Among 11 crystals of space group I-4m2 that contain antimony, one with a lattice parameter a of 4.35 Å is sought. The tolerance is 0.02 Å. Calculations use PET-OMat-S+D3(BJ) in UPET and cover one candidate per run. The candidates and their known mean atomic masses are as follows.

```
candidate,mean atomic mass (u)
Al5Sb2P3,47.1
AlGa2Sb3,88.6
GaIn2Sb3,110.8
Ga3Sb2As,87.9
Al2InSb3,89.0
Al2GaSbP2,51.2
Ga3SbAs2,80.1
AlGa2SbAs2,73.0
Ga3In2Sb5,104.8
LiLaSb2O7,45.6
Al6GaSb7,77.4
```

Earlier results for crystals of space group I-4m2 that contain antimony show a trend. Those with a higher mean atomic mass mostly have a larger lattice parameter a. This guides the choice of candidates. The first calculation is for Al2InSb3. The result is 4.44 Å. The value lies above the target. So the next candidate should have a lower mean atomic mass. Ga3SbAs2 is chosen, at 80.1 u. Its result is 4.13 Å. By a straight line through the last two points, the target needs a mean atomic mass of about 86.4 u. Of the remaining crystals, Ga3Sb2As is closest with 87.9 u. It yields 4.23 Å. Since the value is too low, AlGa2Sb3 follows. Its mean atomic mass of 88.6 u is higher. The calculation gives 4.34 Å. The condition is fulfilled by this crystal. No further candidates are examined.